We searched 9 crystals of space group P2_1/c for a band gap of 2.39 eV (within 0.20 eV). The band gap of each candidate was computed in turn with PBEsol in the unnamed plane-wave code.

The following table collects the volume per atom for each candidate, as obtained in earlier calculations.

```
candidate     volume per atom (Å³)
TiO2                           9.5
GeSe2                         22.9
ZrO2                          11.6
HfO2                          11.4
MgH8C2S2N2O4                  12.4
FeRuS4                        13.6
ScOF                          11.3
H3CF                          10.1
CoP2                          12.6
```

Earlier work on crystals of space group P2_1/c shows that their volume per atom and band gap mostly move in opposite directions: a larger volume per atom tends to mean a smaller band gap. This informs our choice.

Calculating CoP2 first, we find a band gap of 0.52 eV. To bring the result up, we pick a crystal with a smaller volume per atom, namely TiO2 (9.5 Å³), and obtain 2.25 eV. That result lies within the tolerance, which makes this crystal the one sought. The search took two runs in total.